Using PBE+D3(BJ) in GPAW, we seek the strain along [010] under uniaxial stress for which the density of SnSeS (C2/m) comes to 5.325 g/cm³, allowing a tolerance of 0.004 g/cm³. Runs were possible at -2, -1, 0, +1 and +2 % and at no other settings, which limits the question to these points.

The first run, at 0 %, gives 5.279 g/cm³. The value so far was too low. Because stretching a crystal usually lowers its density, the next run used -2 %, which gave 5.326 g/cm³. That is close enough to the target of 5.325 g/cm³, and the search is complete after two runs. An interpolation between the runs places an exact value of 5.325 g/cm³ at roughly -1.96 %.